## Finding a crystal with a chosen density among crystals of space group P3m1

Among 11 crystals of space group P3m1, we look for a density of 7.1 g/cm³, within 0.1 g/cm³. The density of each candidate is calculated in turn, with PET-MAD-S 1.6 in UPET 0.3.1.

The mean atomic mass of all candidates is known beforehand and is given in the table.

```
candidate,mean atomic mass (u)
Mg2Zn3CdTe6,94
Zn3Se2S,64
B2SbAs,55
Al6SbAs3N2,45
LiCuIBr,69
Zn5SnTeSe5,81
AlGaInP3,51
GeSnPb2,151
Al3AsPN,33
SiGe4Sn,73
TaMoN2,76
```

Earlier results for crystals of space group P3m1 show that those with a higher mean atomic mass mostly have a higher density. We use this to guide the choice.

The search starts at SiGe4Sn, and the density we obtain is 5.0 g/cm³. The result is below the target, so the next candidate should have a higher mean atomic mass. We take Mg2Zn3CdTe6, whose mean atomic mass is 94 u, and get 5.0 g/cm³. To bring the result up, we pick a crystal with a higher mean atomic mass, namely GeSnPb2 at 151 u. The calculation gives 7.1 g/cm³. That is within the tolerance, so this crystal is the one we wanted.